**Search over biaxial strain in its plane for a chosen band gap of PdSeO3 (single layer)**

Goal: a band gap of 1.30 eV for PdSeO3 (single layer), within 0.01 eV, by adjusting the biaxial strain in its plane. All runs use PBEsol in GPAW. Runs are possible at -1.5, 0, +1.5 and +3 %, and at no settings outside this list.

I start at 0 %, which gives 1.16 eV.

This is too low. To learn which way to move, I run a second point at −1.5 %, which gives 1.08 eV.

A linear estimate from the last two runs puts the target near +2.6 %, so I run at +3 %, the closest setting available. It gives 1.29 eV.

With that, the target is met and no further runs are needed.